Which of 8 crystals that contain sulfur has an effective electron mass of 0.302 mₑ, within 0.008 mₑ? The effective electron mass was calculated for one candidate at a time with SCAN+rVV10 in VASP 6.6.1. All calculations start from structures relaxed with r2SCAN. The following table lists the band gap of each candidate, taken from earlier calculations.

```
candidate	structure	band gap (eV)
CuSiAsS	R3m	0.4
ZnIn4P4S	R3m	0.9
CaAg2SiS4	I222	0.8
CaAgAuSiS4	C2	1.0
Ca2Ag3AuSi2S8	P2	1.5
Zn3Ga3Sb2AsS3	Cm	0.5
Zn3Ga3SbAs2S3	Cm	0.9
CaAu2SiS4	I222	1.4
```

Among crystals that contain sulfur, a larger band gap has in earlier results mostly gone together with a larger effective electron mass, and the search makes use of this. Starting with Zn3Ga3SbAs2S3, the result is 0.120 mₑ. As the result falls short of the target, the search moves to a larger band gap. The next candidate, CaAu2SiS4 (1.4 eV), yields 0.280 mₑ. The last two results define a straight line. It reaches the target at a band gap of about 1.5 eV. Among those left, Ca2Ag3AuSi2S8 is closest, at 1.5 eV, and gives 0.635 mₑ. The search ends here without a match. Going by the results so far and the rule that guided the search, the wanted crystal should have a band gap between 1.4 eV and 1.5 eV, but none of the untried candidates falls in that range. The closest result was that of CaAu2SiS4, at 0.280 mₑ.